To determine which of 14 crystals of three elements has a Debye temperature of 611.2 K (tolerance 20.0 K), successive MACE-MPA-0 calculations were performed in MACE, one candidate at a time.

For reference, the previously calculated volume per atom of each candidate is given in the table.

| candidate | structure | volume per atom (Å³) |
|---|---|---|
| Al2CoCu | R3m | 13.3 |
| WMo3N4 | P-6m2 | 9.9 |
| Sc4GeO8 | C2/m | 12.3 |
| Ga6Bi5Sb | Pmm2 | 32.1 |
| Pd3Rh5Mo | Imm2 | 14.7 |
| TaNbSe5 | C2/m | 28.3 |
| MgSi2O4 | Imma | 10.9 |
| Ti3AlCo4 | Im-3m | 12.7 |
| V4ZnC3 | P6_3/mmc | 10.5 |
| V5CN4 | R-3m | 8.6 |
| Zr3Ge4Sn | P-43m | 29.5 |
| Li2GeSe3 | Cm | 24.7 |
| Nb2CoIr | P4/mmm | 15.3 |
| Ca3PN | Pm-3m | 21.3 |

The selection relied on a trend seen in earlier results for crystals of three elements, in which a larger volume per atom usually accompanies a lower Debye temperature.

The search started with Nb2CoIr, yielding 324.4 K. Since the value was too low, V5CN4 was calculated next, its volume per atom of 8.6 Å³ being smaller. The result was 624.5 K. This crystal thus satisfies the target of 611.2 K and concludes the search.